Task: among 12 crystals that contain tungsten, find one with a Debye temperature of 363.09 K, within 10.00 K. I compute one candidate at a time, using SevenNet-0 in SevenNet.

The table gives the known mean atomic mass of every candidate.

```
candidate  structure  mean atomic mass (u)
CrWMo2N4       P-3m1                    60
WSi2          I4/mmm                    80
Hf3WO8            P1                    71
Hf2TaWC4        C2/m                    96
TiTaW2          P4mm                   149
W3MoO12       P4/mmm                    52
MnFe4W        P6_3mc                    77
Hf3Ta2WN6        P-6                    97
Hf3TaW2N6        P-6                    97
Hf2TiWC4        C2/m                    80
K2TiWO6       P4/mmm                    41
BaSrCuWO6        I-4                    57
```

For crystals that contain tungsten, I know from earlier results that the Debye temperature is mostly lower when the mean atomic mass is higher. I pick candidates accordingly.

1. The first calculation, for TiTaW2, gives 160.62 K.
2. Below target. The next choice is Hf3Ta2WN6, with a lower mean atomic mass of 97 u, giving 313.96 K.
3. Too low a result was obtained, and the next candidate, WSi2, was picked for its lower mean atomic mass of 80 u. Its result is 362.01 K.

The search ends with WSi2: 362.01 K.